We used FLEUR with WC to work out which biaxial strain in the (0001) plane gave ScGaIn2O6 (R3) a minimum direct gap of 2.38 eV, allowing 0.02 eV either way. The geometries came from an earlier relaxation with PBE. Only the settings -2, -1, 0, +1 and +2 % are admissible for the calculations.

Our first try was at +2 %, which came out at 2.07 eV. That first run, at the outermost setting, gave a value that was too low. Nothing lay past it, so we went the other way to +1 %, and the result was 2.19 eV. Going by a straight line through the two latest results, the target sat at roughly −0.6 %. The closest setting on offer was −1 %, which came out at 2.37 eV. That was within the tolerance, so we stopped there.